We want the biaxial strain in the (001) plane at which ZrHf6N7 (C2/m) has a density of 12.92 g/cm³, give or take 0.02 g/cm³. I used r2SCAN in VASP to find it. The runs are limited to 0, +0.8, +1.6 and +2.4 %.

I started at +1.6 %. That gives 12.65 g/cm³.

Right now the value is too low. Since stretching a crystal usually lowers its density, I moved to 0 %. The value there is 12.92 g/cm³. This one is within the tolerance. The search is finished.